# Adjustment of strain along [001] under uniaxial stress to reach the required uniaxial stress of MgSiO3 (C2/c)

For MgSiO3 (C2/c), the strain along [001] under uniaxial stress was sought at which the uniaxial stress equalled -1.67 GPa to within 0.30 GPa. All runs used PBE in GPAW 26.7.0. Only the settings -2, -1, +1 and +2 % were available for runs.

The starting point was +2 %. The result was 3.51 GPa. It was known that more stretching needs more tensile stress. As the current value was too high, the search moved to -1 %, which gave -1.72 GPa. This satisfied the target value, -1.67 GPa, within the tolerance. The search was stopped after two runs.